GaN (wurtzite): the uniaxial strain along z required for a specified pressure

The aim was to find the uniaxial strain along z at which the pressure of GaN (wurtzite) reached -3.3 GPa within 0.4 GPa. This was determined from PBEsol calculations in the unnamed plane-wave code. The grid of settings comprised +0.6, +1.2, +2.4 and +3 % only.

The search began at +2.4 %, where the value was -4.2 GPa. The result was too low. It is known that stretching a crystal lowers the pressure in it. The search therefore moved to +1.2 %, and this run gave -2.2 GPa. No available setting reproduced the target of -3.3 GPa within the tolerance. It lay between the results for the neighbouring settings +1.2 % and +2.4 %. The better of these was +2.4 %, with -4.2 GPa, and a straight line through both results crossed the target at approximately +1.86 %.